Candidates for a given minimum direct gap from crystals of two elements

Among 11 crystals of two elements, which one has a minimum direct gap of 3.464 eV? The tolerance is 0.200 eV. Candidates are calculated one after another with TASK in GPAW 26.7.0. The geometries used here come from an earlier relaxation with r2SCAN+rVV10.

The table below lists the mean atomic mass of each candidate, which is already known.

```
candidate        mean atomic mass (u)
AlS (R-3m)                       29.5
BN (R3m)                         12.4
MoO3 (Cmcm)                      36.0
PbO (wurtzite)                  111.6
GeSe (Pnma)                      75.8
GeC (P6_3/mmc)                   42.3
BS (R-3m)                        21.4
SnSe (Pnma)                      98.8
WSe2 (P6_3/mmc)                 113.9
MoS3 (Pnma)                      48.0
BN (P6_3/mmc)                    12.4
```

Among crystals of two elements, a higher mean atomic mass mostly goes with a smaller minimum direct gap. The search uses this rule to choose the next candidate.

The first candidate is BN (P6_3/mmc). Its minimum direct gap comes out as 6.262 eV. The value is above the target. The next candidate needs a higher mean atomic mass. GeSe has 75.8 u and gives 1.432 eV. The target is estimated at a mean atomic mass of about 49.1 u by a straight line through the last two points, and MoS3, with 48.0 u, is the closest remaining choice. It gives 1.456 eV. The target is higher than this result. A candidate with a lower mean atomic mass is therefore chosen. BS, at 21.4 u, gives 3.504 eV. This crystal meets the requirement. The search ends after four runs.